### A crystal with a chosen substitution energy among gallium-doped crystals

The task is to find which of 16 gallium-doped crystals has a substitution energy of 2.673 eV, within 0.100 eV. The substitution energy is calculated for one candidate at a time, with PBE in Quantum ESPRESSO.

Each candidate already has a calculated change in volume per atom. The values are as follows.

| candidate | crystal structure | defect | change in volume (%) |
|---|---|---|---|
| MgZnO2 | C2/m | Ga-doped, cell of 36 atoms | 1.538 |
| Si5Ge | Imm2 | Ga-doped, cell of 30 atoms | 0.472 |
| Zr2Au | I4/mmm | Ga-doped, cell of 27 atoms | -0.117 |
| AlCuRu | half-Heusler | Ga-doped, cell of 24 atoms | 0.038 |
| Ti4Al2CN | P-3m1 | Ga-doped, cell of 32 atoms | -0.160 |
| Si3Ge | R-3m | Ga-doped, cell of 32 atoms | 0.099 |
| CdAl2O4 | spinel | Ga-doped, cell of 56 atoms | -0.618 |
| GeSiC2 | R3m | Ga-doped, cell of 28 atoms | 0.964 |
| Ge2SiN4 | Cc | Ga-doped, cell of 28 atoms | 0.795 |
| Si6GeC | R3 | Ga-doped, cell of 32 atoms | -0.236 |
| WSi2 | I4/mmm | Ga-doped, cell of 27 atoms | 0.695 |
| FeNiB2 | Amm2 | Ga-doped, cell of 24 atoms | 2.486 |
| MgZn4CdO6 | P3m1 | Ga-doped, cell of 36 atoms | 0.294 |
| Ba2SrTi3O9 | P4mm | Ga-doped, cell of 30 atoms | -0.220 |
| AlInCdO4 | R3m | Ga-doped, cell of 28 atoms | 1.102 |
| Sn5C3 | P-43m | Ga-doped, cell of 32 atoms | -1.533 |

Among gallium-doped crystals, a larger change in volume per atom mostly goes with a higher substitution energy. Earlier results show this. The choice of candidate follows from it.

A first calculation for Ga-doped MgZnO2 gives 0.936 eV. That is too low. The next candidate has a larger change in volume per atom. It is Ga-doped FeNiB2, with a change in volume per atom of 2.486 %. It gives 2.586 eV. Result for Ga-doped FeNiB2: 2.586 eV. It meets the target. The search needed two runs.